Crystals that contain titanium with a specified formation energy

This section searches 12 crystals that contain titanium for a formation energy of -2.6077 eV/atom within 0.0900 eV/atom, calculating one candidate after another with HSE06 in the unnamed code. Values of mean nearest-neighbour distance for the candidates, from earlier calculations:

```
candidate   structure  mean nearest-neighbour distance (Å)
ZrHfTiAlN        Amm2                                 2.30
Sr2TiRuO6       Fm-3m                                 2.11
HfTi2Te3        P-62c                                 2.80
MgTiO3            R-3                                 1.90
ZrTiSi          P-62m                                 2.66
Hf2TiC3        I4/mmm                                 2.21
TiIr3      Cu3Au type                                 2.71
TiAl5             R32                                 2.75
Ti2TaSi2       P4/mbm                                 2.50
TiNbSi3Ge          C2                                 2.55
Ti2In        P6_3/mmc                                 2.76
TiTaSi         P4/nmm                                 2.59
```

Earlier results for crystals that contain titanium show that those with a larger mean nearest-neighbour distance mostly have a higher formation energy. This guides the choice of the next candidate.

Calculation begins with ZrTiSi, which gives -0.8865 eV/atom. The value is above the target, which calls for a smaller mean nearest-neighbour distance. Sr2TiRuO6, at 2.11 Å, gives -2.5730 eV/atom. This crystal is the one sought, and the search ends after two runs.